### Searching crystals that contain niobium for a target density of states near the Fermi level

The target is a density of states near the Fermi level of 0.45 states/eV per atom, within 0.03 states/eV per atom. There are 10 crystals that contain niobium to choose from. Candidates are calculated one by one, using TM in VASP.

Each candidate's mean nearest-neighbour distance comes from an earlier calculation. The table gathers these values.

```
candidate          mean nearest-neighbour distance (Å)
TaNbN2 (Pmm2)                                     2.22
NbMoN2 (P-6m2)                                    2.20
ZrTiNbN3 (Imm2)                                   2.17
NbCo2Ag (Heusler)                                 2.59
NbPtMo2 (P4/mmm)                                  2.76
ZrNb3CN3 (Amm2)                                   2.18
NbPt (Pmma)                                       2.78
NbAlCo2 (Heusler)                                 2.56
NbVN2 (Pmm2)                                      2.13
NbPtRu2 (P4/mmm)                                  2.74
```

Earlier results for crystals that contain niobium show a trend. Those with a larger mean nearest-neighbour distance mostly have a higher density of states near the Fermi level. This guides the choice.

The search begins with NbVN2. The density of states near the Fermi level is 0.12 states/eV per atom.

The value falls short. So the search moves to a larger mean nearest-neighbour distance. Next is NbCo2Ag, with 2.59 Å. It yields 0.43 states/eV per atom.

This crystal meets the target of 0.45 states/eV per atom. The search is complete.